The question is at which biaxial strain in its plane the mean nearest-neighbour distance of NbSeS (single layer) reaches 2.4979 Å, within 0.0007 Å. Calculations with PET-OMAD-S in UPET 0.3.1 answer it. Only the settings -0.75, 0, +0.75 and +1.5 % are available for runs.

Run one is at +1.5 %. It gives 2.5122 Å. The value so far is too high. It is known that stretching a crystal usually moves its atoms apart. The next setting is chosen on the side this points to. That setting is +0.75 %. It gives 2.5072 Å. A linear estimate from the last two runs puts the target near −0.65 %. The run is made at −0.75 %, the closest setting. The result is 2.4979 Å. This lies within the tolerance, and the search ends.